The task was to find the biaxial strain in the (0001) plane at which the net spin moment per atom of MnSb (NiAs type) reached 1.649 μB, within 0.004 μB. This was answered with calculations using PBE in SIESTA 5.4.2. Only the settings -2, -1, 0, +1 and +2 % were accessible to the calculations.

Starting at −1 %, the calculation returned 1.605 μB. This came out too low, but one run alone did not show the direction, so a second run followed at −2 %, giving 1.580 μB.

A straight line through the last two runs reached the target at about +0.8 %. The nearest available setting was +1 %, which gave 1.649 μB. This was close enough to the target, and we stopped the search at that point.

Each run described above appears in the table that follows, in the order in which it was carried out.

```
strain (%)  net moment per atom (μB)
−1                             1.605
−2                             1.580
1                              1.649
```